# Search over pressure for a target mean nearest-neighbour distance in NiSe (NiAs type)

Using GPAW 26.7.0 with r2SCAN, runs for NiSe (NiAs type) at different values of pressure are made until the mean nearest-neighbour distance comes within 0.002 Å of 2.445 Å. Of all possible settings, only 0, 2.5, 5 and 7.5 GPa can be used in a run.

First run at 0 GPa: 2.487 Å. Because pressure usually brings the atoms closer together, a value that is too high means stepping toward 2.5 GPa. Result: 2.471 Å. The target should fall at about 6.6 GPa, going by a straight line through the last two runs. 7.5 GPa is the nearest available choice and gives 2.444 Å. That is within tolerance, so the search stops here.